Calculations with PBE in VASP, made one candidate at a time, are used to find which of 14 crystals that contain gallium reaches a shear modulus of 102.2 GPa, within 3.0 GPa.

Here are the candidates alongside their formation energy, as found in earlier calculations.

| candidate | structure | formation energy (eV/atom) |
|---|---|---|
| Al3GaSb2AsP | Pm | -0.2860 |
| ScGaN2 | R-3m | -0.9194 |
| Sc2GaN3 | P-3m1 | -1.2496 |
| AlGa2P2N | Imm2 | -0.4238 |
| GaSb | zinc blende | -0.1571 |
| Cs2GaAgF6 | Fm-3m | -2.4304 |
| Al3Ga3Sb3As2P | P31m | -0.2679 |
| GaP | wurtzite | -0.4140 |
| Ga5SbAs2P2 | R3m | -0.2953 |
| YGaO3 | R3c | -2.6717 |
| Al2GaSbAs2 | P3m1 | -0.2982 |
| Al4GaAsP4 | Cm | -0.5615 |
| AlGa3Sb4 | P-4m2 | -0.1582 |
| Al2Ga3InN6 | P-4m2 | -0.6441 |

Among crystals that contain gallium, a higher formation energy has usually gone together with a lower shear modulus. That pattern steers the search.

Beginning with Al2Ga3InN6, we obtain a shear modulus of 94.3 GPa.

The last result is too low. Going to a lower formation energy means ScGaN2, with -0.9194 eV/atom, and its result is 90.5 GPa.

Contrary to the rule of thumb, ScGaN2 takes us further from the target, a reminder that the formation energy is not the whole story. We carry on. Since the value is below the target, a crystal with a lower formation energy comes next. Sc2GaN3, whose formation energy is -1.2496 eV/atom, yields 103.6 GPa.

With that result, the search has found its crystal, after three runs.